**Finding the biaxial strain in the (0001) plane that gives Zn (hcp) a set c-axis Drude plasma energy**

We want to find the biaxial strain in the (0001) plane at which the c-axis Drude plasma energy of Zn (hcp) reaches 10.890 eV, within 0.040 eV. We answer this with calculations using r2SCAN in the unnamed plane-wave code. Only the following settings are possible for the runs: -2.4, -1.2, 0, +1.2 and +2.4 %.

We begin with a run at 0 %. It gives 11.006 eV. This is too high. One run does not show which way to go. So we make a second run at +2.4 %. It gives 11.415 eV. The last two runs give a linear estimate of about −0.7 %. The nearest available setting is −1.2 %. It gives 10.909 eV. So the target of 10.890 eV is met within the tolerance. It took three runs.